Calculations with PET-OMat-S in UPET are used to find a suitable pressure for MgGeO2 (Amm2). The target is a density of 4.72 g/cm³. The tolerance is 0.03 g/cm³. The available settings are limited to 0, 5, 10 and 15 GPa.

Run one uses 0 GPa. It yields 4.43 g/cm³. The current value is too low. It is known that pressure raises the density. The search therefore moves to 10 GPa, which gives 4.92 g/cm³. The linear estimate through the two latest points is 5.9 GPa. Rounded to an available setting, this is 5 GPa. The calculation there gives 4.72 g/cm³. The result matches the target of 4.72 g/cm³ within the tolerance. No further runs are needed.

The following table summarizes every run. Rows follow the order in which the runs were made.

| pressure (GPa) | density (g/cm³) |
|---|---|
| 0 | 4.43 |
| 10 | 4.92 |
| 5 | 4.72 |